The aim is to find, among 14 crystals that contain hydrogen, a crystal with a density of 3.51 g/cm³ within 0.20 g/cm³. Candidates are calculated one after another with PBE+D3(BJ) in the unnamed code.

The table below lists the mean atomic mass of each candidate, which is already known.

| candidate | mean atomic mass (u) |
|---|---|
| MgH2O2 (P-3m1) | 11.66 |
| H4C (I-43m) | 3.21 |
| HCBr3 (P6_3) | 50.55 |
| CdH4C4N2Cl2 (C2/m) | 20.26 |
| H3C2N (Cmc2_1) | 6.84 |
| HC8 (P2) | 10.79 |
| H14C4N10Cl2O (P1) | 9.33 |
| H4C6NClO2 (P1) | 11.25 |
| ZrHSe2 (P-3m1) | 62.54 |
| MgH2 (CdCl2 type) | 8.77 |
| H2C2O (P-1) | 8.41 |
| LuH2 (fluorite) | 59.00 |
| H4CO (P2_12_12_1) | 5.34 |
| H4C5 (P2_1/c) | 7.12 |

Within crystals that contain hydrogen, those with a higher mean atomic mass have mostly shown a higher density in earlier results, and this guides the search. For H4C6NClO2, the first candidate, the calculated density is 1.65 g/cm³. Since the value is too low, we turn to CdH4C4N2Cl2, with a higher mean atomic mass of 20.26 u. The result is 2.60 g/cm³. The result lies below the target. The next candidate therefore has a higher mean atomic mass: HCBr3, at 50.55 u, which gives 3.48 g/cm³. That matches the target of 3.51 g/cm³, so this is the crystal that was sought.